Screening crystals of space group I4/mcm for a particular effective hole mass

One at a time, 9 crystals of space group I4/mcm are examined with PBE in GPAW to find a crystal whose effective hole mass comes to 0.411 mₑ, within 0.070 mₑ.

For each candidate, the minimum direct gap is already known from previous calculations:

| candidate | minimum direct gap (eV) |
|---|---|
| RbInTe2 | 1.366 |
| LiInTe2 | 0.603 |
| AgAuF4 | 1.136 |
| PbZrO3 | 2.286 |
| InTlTe2 | 0.702 |
| KInTe2 | 1.204 |
| NaGaSe2 | 1.703 |
| NaInTe2 | 0.770 |
| SrZrO3 | 3.714 |

For crystals of space group I4/mcm, earlier work suggests a general tendency: where the minimum direct gap is larger, the effective hole mass is mostly larger as well. The search makes use of this.

For NaGaSe2, the first crystal examined, the result is 0.633 mₑ. Since the value is too high, the next candidate should have a smaller minimum direct gap. RbInTe2, with 1.366 eV, gives 0.738 mₑ. Here the rule of thumb fails: RbInTe2 moves the result away from the target, showing that the minimum direct gap does not tell the whole story. The search carries on. With the value above the target, AgAuF4 is chosen for its smaller minimum direct gap of 1.136 eV. Its result is 3.231 mₑ. Despite its minimum direct gap, AgAuF4 leaves the value further from the target than before. The guide is imperfect, and the search goes on from here. Since the value is too high, the next candidate should have a smaller minimum direct gap. LiInTe2, with 0.603 eV, gives 0.448 mₑ. This crystal fulfils the requirement, and no further candidates need to be examined.